The question is which of 12 crystals with the cubic Laves structure has a maximum zone-centre phonon frequency without LO shift of 192.55 cm⁻¹, within 8.00 cm⁻¹. The maximum zone-centre phonon frequency without LO shift is calculated with PET-OMAD-S in UPET, one candidate at a time.

What is known beforehand is the mean atomic mass of each candidate, as given below.

| candidate | mean atomic mass (u) |
|---|---|
| NaHg2 | 141 |
| MgW2 | 131 |
| LaMg2 | 63 |
| NaBi2 | 147 |
| ZrW2 | 153 |
| LaAl2 | 64 |
| BaPt2 | 176 |
| SrIr2 | 157 |
| SrPd2 | 100 |
| KBi2 | 152 |
| RbBi2 | 168 |
| Cu2Pt | 107 |

Among crystals with the cubic Laves structure, a higher mean atomic mass has generally gone together with a lower maximum zone-centre phonon frequency without LO shift in earlier results, which helps to decide which candidate to try.

The first candidate is Cu2Pt, with a calculated maximum zone-centre phonon frequency without LO shift of 393.65 cm⁻¹. To bring the result down, a crystal with a higher mean atomic mass is needed, and BaPt2, with a mean atomic mass of 176 u, gives 168.52 cm⁻¹. A linear estimate through the previous two points places the target at a mean atomic mass near 169 u. Of the untried candidates, RbBi2 with 168 u lies closest and comes out at 88.57 cm⁻¹. For RbBi2 the result departed from the target against expectation, showing that the mean atomic mass is only part of the picture. The search carries on from here. To bring the result up, a crystal with a lower mean atomic mass is needed, and MgW2, with a mean atomic mass of 131 u, gives 250.68 cm⁻¹. Since the result lies above the target, the next candidate should have a higher mean atomic mass. The crystal ZrW2, with 153 u, gives 260.98 cm⁻¹. The result for ZrW2 moved away from the target, against the rule of thumb, so the mean atomic mass is clearly not all that counts. The search continues nonetheless. As the result is too high, the search moves to a higher mean atomic mass and takes SrIr2 (157 u), which comes out at 192.08 cm⁻¹. This result lies within the tolerance, and the crystal is the one sought.